The transverse speed of sound of CaS (rock salt) as the share of Ca replaced by Sr is varied

Using VASP and PBEsol, we look for the share of Ca replaced by Sr at which the calculated transverse speed of sound of CaS (rock salt) equals 3.81 km/s, allowing a deviation of 0.06 km/s. The calculations in this exercise can only be run at the following settings: 0, 25, 50, 75 and 100 %.

Our first run is at 0 %, and it comes out at 3.96 km/s. Since the first run already sat at an end of the range and came out too high, the search can only move the other way. 50 % gives 3.41 km/s. The linear estimate based on the last two runs is about 14 %. Since 25 % is the nearest setting we have, we run there and find 3.65 km/s. Since 0 % and 25 % are neighbouring settings and neither of their results comes within the tolerance of the target, there is nothing left to try, even though the target of 3.81 km/s lies between them. We therefore record 0 %, with 3.96 km/s, as the closest setting, and note that linear interpolation puts the target at about 12 %.

The following table gathers the runs just described, keeping the order in which they were done.

| share replaced (%) | transverse speed of sound (km/s) |
|---|---|
| 0 | 3.96 |
| 50 | 3.41 |
| 25 | 3.65 |